Task: find which of 12 crystals that contain gallium has a transverse speed of sound of 1.7 km/s, within 0.1 km/s. Transverse speed of sound is calculated one candidate at a time with PET-OMat-S in UPET 0.3.1.

The table gives the known mean atomic mass of every candidate.

```
candidate        structure  mean atomic mass (u)
Ti3Ga               I4/mmm                 53.33
GaCuHg2Se3S             Cm                100.43
Al2Ga4As3P3             Cm                 54.21
Al3Ga3Sb4As2            Cm                 77.25
AlGaIn8As8P2            Pm                 83.83
GaIn2BSb4              R3m                 99.65
Ga3In3Sb5As             Cm                103.11
NbGaPt        half-Heusler                119.24
Ga2InSb2As            Imm2                 95.45
Sc5GaN6               C2/m                 31.55
Al3Ga3Sb4As2          Pmm2                 77.25
Ga5Sb4As                Cm                 91.06
```

The choice is guided by earlier results for crystals that contain gallium: where the mean atomic mass is higher, the transverse speed of sound is mostly lower.

1. The first candidate is AlGaIn8As8P2, with a transverse speed of sound of 2.4 km/s.
2. The result is above target. Next is GaCuHg2Se3S, with a higher mean atomic mass of 100.43 u, giving 1.7 km/s.

The result lies within the tolerance, so the search stops at this crystal.